Task: find the biaxial strain in the (001) plane at which the density of TiNbGe4 (F222) reaches 7.481 g/cm³, within 0.010 g/cm³. Calculations with CHGNet 0.3.0 in the chgnet package answer this. At -4.5, -3, -1.5 and 0 % a run is possible, and at no other setting.

A first calculation at -1.5 % returns 7.410 g/cm³.

The value so far is too low. Since stretching a crystal usually lowers its density, the next setting is -3 %. It gives 7.487 g/cm³.

That is within the tolerance of the target, so the search ends.

Between the runs, exactly 7.481 g/cm³ would fall near -2.88 %.